The question is which strain along [111] under uniaxial stress brings the band gap of MgO (rock salt) to 6.427 eV, within 0.010 eV. Calculations with HSE06 in VASP 6.6.1 answer it. Runs are possible only at 0, +0.5, +1 and +1.5 %.

First setting: +1.5 %. Result: 6.401 eV. The first setting lay at the edge of the range. The resulting value was too low. The search could only continue in one direction. It continued with +0.5 %. The value there is 6.511 eV. The runs at +0.5 % and +1.5 % bracket the target. So +1 %, in between, comes next. It gives 6.457 eV. No available setting hits 6.427 eV within the tolerance. The target lies between the results for +1 % and +1.5 %. The closest is +1.5 %, with 6.401 eV. Interpolating linearly between +1 % and +1.5 % gives about +1.27 %.

Below is the full list of runs, from first to last.

| strain (%) | band gap (eV) |
|---|---|
| 1.5 | 6.401 |
| 0.5 | 6.511 |
| 1 | 6.457 |